The aim is to find the pressure at which MgCu2SnS4 (P-3m1) attains a density of states near the Fermi level of 0.54 states/eV per atom (tolerance 0.01 states/eV per atom). Calculations with SCAN in VASP are used to answer this. All calculations start from geometries previously relaxed with PBE. Results can be obtained at 0, 2, 4 and 6 GPa. Intermediate or additional settings are not available.

A first calculation is made at 0 GPa, with the result 0.62 states/eV per atom. An extreme setting was used for the first run, and the resulting value exceeded the target. The remaining settings all lie on one side of it. Of these, 4 GPa came next and gave 0.48 states/eV per atom. A linear estimate from the last two results places the target near 2.3 GPa. At 2 GPa, the closest setting available, the value is 0.54 states/eV per atom. The target is thereby reached within the tolerance, which ends the search after a total of three runs.